At what biaxial strain in its plane does GaSe (single layer) have an electron affinity of 4.027 eV, within 0.020 eV? PBEsol runs in VASP 6.6.1 are used to find out. At -0.8, 0, +0.8 and +1.6 % a run is possible, and at no other setting.

Run one: 0 %, giving 3.745 eV. That is too low. One run cannot show which way to go, so a second one follows at -0.8 %. It gives 3.594 eV.

The last two results, joined by a straight line, point to about +1.49 %. At +1.6 %, the closest setting, the value is 4.040 eV. Here the search ends, since the result is within the tolerance.